Which value of the biaxial strain in the (110) plane gives PbSe (rock salt) the required strain normal to the plane

Here is a search problem. For PbSe (rock salt), at which biaxial strain in the (110) plane does the strain normal to the plane come to -1.65 % within 0.20 %? The runs use HSE12 in the unnamed plane-wave code. For this exercise, a calculation can be done at -2.4, -1.2, +1.2 and +2.4 %, but not in between or beyond these values.

We start at -1.2 %. The result is 0.90 %.
With the result too high, we use a piece of physics: a crystal that is stretched in a plane usually gets thinner across it. That puts the next setting at +2.4 %, and the calculation gives -1.70 %.
This meets the target of -1.65 % within the tolerance, which took two runs in all.
For the record, interpolation between the runs puts exactly -1.65 % at roughly +2.33 %.